Among 10 crystals of three elements, which one comes to a maximum zone-centre phonon frequency without LO shift of 250 cm⁻¹, within 20 cm⁻¹? To find out, PBEsol calculations are run in VASP, one crystal at a time.

From previous calculations, the volumes per atom of the candidates are:

```
candidate,structure,volume per atom (Å³)
K2SnI6,Fm-3m,41.18
MgZnCu2,Heusler,13.45
InB3P4,P-4m2,14.29
ZnWSe4,P2/c,21.88
Zr2VN3,I4/mmm,10.97
Al2CoO4,spinel,9.45
Ta2VC3,Immm,10.34
BePt2Ge,Heusler,13.45
TaMoC2,Imm2,10.75
Ba2AgSb,Heusler,34.57
```

In previous results for crystals of three elements, the maximum zone-centre phonon frequency without LO shift is mostly lower when the volume per atom is larger. That trend guides which candidate to try. First calculated: MgZnCu2, giving 296 cm⁻¹. The result is too high. We move to a crystal with a larger volume per atom, InB3P4 (14.29 Å³), which gives 728 cm⁻¹. Contrary to the rule of thumb, InB3P4 lands further from the target. The volume per atom is clearly not all that counts. We continue. Since the value lies above the target, we take Ba2AgSb, whose volume per atom is larger at 34.57 Å³. Its result is 95 cm⁻¹. That is below the target, so the next candidate has a smaller volume per atom: ZnWSe4, at 21.88 Å³. It gives 267 cm⁻¹. The result is within the tolerance. This is the crystal we were searching for.